Of 13 crystals that contain arsenic, one with an effective hole mass of 0.136 mₑ, within 0.009 mₑ, is sought. Each candidate is calculated in turn with PBEsol in ABINIT. Earlier calculations give the following values of minimum direct gap for the candidates.

| candidate | structure | minimum direct gap (eV) |
|---|---|---|
| AlB3As4 | P-43m | 0.8 |
| Al2InAsP2 | P3m1 | 1.1 |
| Al3As2P | I-4m2 | 1.7 |
| AlGa2As2P | Cm | 1.2 |
| Ga3AsP2 | P3m1 | 1.2 |
| Al2AsP | Pmn2_1 | 1.5 |
| Ca3AsCl3 | Pm-3m | 1.7 |
| Ga2AsP | P-4m2 | 1.0 |
| Al2InAs3 | P3m1 | 0.8 |
| Al4SbAs3 | I-42m | 1.0 |
| Al3AsP2 | P3m1 | 2.4 |
| YAsO4 | I4_1/a | 4.0 |
| Al4SbAs3 | P-43m | 0.6 |

In earlier results for crystals that contain arsenic, the effective hole mass is mostly larger where the minimum direct gap is larger. This is used to select among the candidates. First candidate: Al2InAsP2, with an effective hole mass of 0.222 mₑ. Too high, so a crystal with a smaller minimum direct gap is next: Ga2AsP, with minimum direct gap 1.0 eV. It gives 0.142 mₑ. The target is 0.136 mₑ, and this crystal meets it. Total: two runs.